The target was a volume per atom of 11.244 Å³ for TiTaNb2C4 (P2/m), with a tolerance of 0.010 Å³, and the setting to find was the strain along [100] under uniaxial stress. All runs used r2SCAN in VASP. The set of settings open to calculation was 0, +1.5, +3 and +4.5 %, and nothing else.

I started at 0 %, which gave 10.970 Å³. The result so far was too low, and stretching a crystal usually gives it more volume. That pointed to +3 % as the next setting, which gave 11.155 Å³. A straight line through the last two runs reached the target at about +4.4 %. The nearest available setting was +4.5 %, which gave 11.251 Å³. That was within the tolerance of the target, so the search stopped there.

Below is the full list of runs, in the same order as they were made.

\begin{tabular}{lr}
\hline
strain (\%) & volume per atom (Å³) \\
\hline
0 & 10.970 \\
3 & 11.155 \\
4.5 & 11.251 \\
\hline
\end{tabular}